**Adjusting share of O replaced by Br to reach a target maximum gap near the Fermi level for Al2O3 (R-3c)**

The aim is to find the share of O replaced by Br at which the maximum gap near the Fermi level of Al2O3 (R-3c) reaches 5.99 eV, within 0.20 eV. This is determined with r2SCAN calculations in the unnamed code. Runs are available at 0, 2.38, 4.17 and 16.67 % and at no intermediate or further settings.

Starting at 2.38 %, the calculated value is 6.44 eV.
The result is too high. A second run at 16.67 % is needed to see the direction of the change and gives 3.04 eV.
From the last two runs, a linear estimate gives roughly 4.3 %. The next run is therefore at 4.17 %, the nearest possible setting, and gives 6.02 eV.
This meets the target within the tolerance. The search stops here, with three runs made in total.

The table below lists all runs described above in the order in which they were carried out.

<table>
<tr><th>share replaced (%)</th><th>max. gap near the Fermi level (eV)</th></tr>
<tr><td>2.38</td><td>6.44</td></tr>
<tr><td>16.67</td><td>3.04</td></tr>
<tr><td>4.17</td><td>6.02</td></tr>
</table>